For ZrHfSn2S8 (Pm), we look for the biaxial strain in the (001) plane that gives a mean nearest-neighbour distance of 2.5311 Å (within 0.0010 Å). Calculations with PBE+D3(BJ) in the unnamed plane-wave code will tell us. The answer must come from the settings we can actually run. Those are -2, -1, 0, +1 and +2 %, and only those.

First try: 0 %. This gives 2.5427 Å. Physics tells us that stretching a crystal usually moves its atoms apart. The value is too high, so we step to −2 %. The result is 2.5310 Å. The result lies within the tolerance. The search is over after two runs.